# Search among films with (001) faces for a target band gap

Sought is a crystal among 12 films with (001) faces whose band gap is 1.133 eV (within 0.100 eV). Candidates are calculated one after the other with r2SCAN, using the unnamed plane-wave code. Values of mean nearest-neighbour distance, known for each candidate from previous calculations, are summarised in the following table.

| candidate | crystal structure | film | mean nearest-neighbour distance (Å) |
|---|---|---|---|
| LaBiO4(001) | C2/c | 10.3 Å | 2.13 |
| CuWO4(001) | P2/c | 10.0 Å | 1.83 |
| WGe(001) | P2_13 | 12.5 Å | 2.51 |
| PbSe(001) | rock salt | 9.2 Å | 2.99 |
| Bi2SO2(001) | Pnnm | 5.7 Å | 2.25 |
| Cu2AgSn(001) | Cmcm | 11.0 Å | 2.69 |
| HfTiO4(001) | P2/c | 10.3 Å | 1.94 |
| Ti2MoSi6(001) | C222 | 12.9 Å | 2.54 |
| ZnMoO4(001) | P2/c | 7.3 Å | 1.82 |
| Si2C(001) | Fd-3m | 6.1 Å | 1.97 |
| AlAs(001) | rock salt | 10.5 Å | 2.55 |
| NaIO4(001) | I4_1/a | 5.7 Å | 1.88 |

For films with (001) faces, earlier results indicate that the band gap is mostly smaller when the mean nearest-neighbour distance is larger. This trend was applied when selecting candidates. A first calculation for AlAs(001) yields 0.000 eV. The value lies below the target, and a candidate with a smaller mean nearest-neighbour distance is taken: LaBiO4(001) (2.13 Å), which gives 1.126 eV. Since the result lies within the tolerance of the target, the search among the crystals is ended here, after two runs.